Among 9 films that contain sodium, one is sought whose ionisation energy equals 5.35 eV within 0.10 eV. The candidates are calculated one after the other with PBEsol in VASP.

The table below lists the band gap of each candidate, as obtained in earlier calculations.

```
candidate,crystal structure,film,band gap (eV)
NaScZn4N4(100),P2/m,5.8 Å,0.8
Na3Li2Cl5(001),–,"14 Å, Li at the surface",4.9
NaBeAs(11-20),P6_3/mmc,3.8 Å,1.6
Na3VO4(100),I-42m,10.0 Å,2.8
Na2Li3Br5(001),–,"14 Å, Na at the surface",4.7
K2Na4S3(111),–,"11 Å, K at the surface",1.5
NaLiY2Se4(010),C2/m,10.1 Å,1.4
NaSc2AgO4(010),C2/m,4.8 Å,1.6
Na3P(0001),P6_3/mmc,17.5 Å,0.5
```

Earlier results for films that contain sodium show that those with a larger band gap mostly have a higher ionisation energy. This guides the choice of candidates.

Starting with NaScZn4N4(100), the calculated ionisation energy is 3.77 eV.

The value is too low. Taking NaBeAs(11-20) next, whose band gap is 1.6 eV and thus larger, gives 4.29 eV.

The last two results suggest, by a linear estimate, a band gap of about 3.2 eV. Na3VO4(100) is closest among those left, at 2.8 eV. It yields 5.31 eV.

This crystal therefore satisfies the condition, and the search ends after three runs.